# CdF2 (fluorite): elastic constant C12 against pressure

We search for the pressure that brings the elastic constant C12 of CdF2 (fluorite) to 83.48 GPa. The tolerance is 2.00 GPa. All runs use PET-OMAD-S in UPET. The runs are limited to 0, 2.5, 5 and 10 GPa.

A run at 0 GPa comes first. It gives 71.22 GPa. The first run at an extreme setting gave a value that was too low. This leaves settings on one side only. We therefore try 5 GPa. The result is 99.55 GPa.

A straight line through the two latest points suggests 2.2 GPa. Running at 2.5 GPa, as close as the settings allow, gives 83.15 GPa. The result lies within the tolerance. No further runs are needed.